**Screening of crystals of space group I-4m2 for a target minimum direct gap**

This section searches 13 crystals of space group I-4m2 for a minimum direct gap of 2.754 eV, within 0.100 eV. Calculations are done individually with Quantum ESPRESSO 7.5, using PBEsol. Values of mean nearest-neighbour distance for each candidate, from earlier calculations, are listed below.

```
candidate   mean nearest-neighbour distance (Å)
ScNbSi2O8                                 1.702
BaCu4PbO4                                 1.962
TiSiSn2O8                                 1.779
YSc2AlN4                                  2.175
ZrSi2SnO8                                 1.712
Sc3Ti2N3O4                                1.971
Mg4CdO5                                   2.001
B5SbAs2P2                                 2.042
LiLaSb2O7                                 2.038
HfSiGeSnO8                                1.760
Sc2InN3                                   2.102
In2BP3                                    2.301
Ga2InP3                                   2.395
```

In earlier results for crystals of space group I-4m2, mean nearest-neighbour distance and minimum direct gap mostly change in opposite directions. Candidates are chosen accordingly.

The first candidate is Sc2InN3. Its minimum direct gap comes out as 1.881 eV. Since the value is below the target, BaCu4PbO4 is chosen next for its smaller mean nearest-neighbour distance of 1.962 Å. It yields 1.616 eV. The result for BaCu4PbO4 moved away from the target, contrary to the rule of thumb, so the mean nearest-neighbour distance is not the only factor. The search continues. Since the value is below the target, ZrSi2SnO8 is chosen next for its smaller mean nearest-neighbour distance of 1.712 Å. It yields 2.811 eV. This is the required crystal. The search is complete after three runs.